### Finding the biaxial strain in the (0001) plane that gives Si12GeSn (R3m) a chosen volume per atom

For Si12GeSn (R3m), the biaxial strain in the (0001) plane is varied until the volume per atom reaches 21.489 Å³ within 0.050 Å³, with each run calculated by PET-MAD-S 1.6 in UPET. At settings other than -1.5, -0.75, 0, +0.75 and +1.5 %, no runs could be done.

We start at 0 %, which gives 21.253 Å³. Up to this point the value was too low. It is known that stretching a crystal usually gives it more volume, so the search moved to +1.5 % and obtained 21.755 Å³. A linear estimate based on the last two runs points to about +0.71 %. We therefore run at +0.75 %, the closest available setting, and obtain 21.505 Å³. This is within the tolerance, so the search ended after three runs.